### The biaxial strain in the (10-10) plane that gives C (P6_3/mmc) a chosen minimum direct gap

The target is a minimum direct gap of 4.34 eV for C (P6_3/mmc), within 0.05 eV. The setting to vary is biaxial strain in the (10-10) plane. Each run uses PBE in Quantum ESPRESSO 7.5. The settings at which a calculation may be performed are restricted to -4.5, -3, -1.5 and 0 %.

A first calculation at 0 % gives 5.00 eV. An end setting was tried first, and the value was too high. The remaining settings all lie on one side of it. Next comes -3 %, which gives 4.37 eV. The value is close enough to the target. No further runs are needed.